**Tuning the maximum zone-centre phonon frequency without LO shift of CoPtO2 (R-3m) by biaxial strain in the (10-10) plane**

The maximum zone-centre phonon frequency without LO shift of CoPtO2 (R-3m) is to be brought to 667 cm⁻¹, within 4 cm⁻¹, by choosing the biaxial strain in the (10-10) plane. The calculations use UPET 0.3.1 with PET-OMat-S. Calculations can be done at -1.5, 0, +1.5 and +3 % and at no other setting.

The search begins at 0 %, with a result of 696 cm⁻¹. The value is too high. Since a single run does not show the direction, a second one follows at -1.5 % and gives 728 cm⁻¹.

A straight line through the last two runs reaches the target at about +1.4 %. The nearest setting available is +1.5 %, which gives 667 cm⁻¹. This agrees with 667 cm⁻¹ to within the tolerance, and the search is complete.